The question here is at which share of Nb replaced by Mo the lattice parameter b of TaNb2P3 (C2) comes to 11.439 Å, to within 0.003 Å. Calculations with r2SCAN in VASP are used to find it. The settings open to us are limited to 0, 8.33, 12.5 and 25 %, so only these can be considered.

A first run at 12.5 % gives a value of 11.381 Å.

That lies below the target. To see which direction helps, we add a run at 0 %, and obtain 11.438 Å. Since this falls within the tolerance, the search ends after two runs.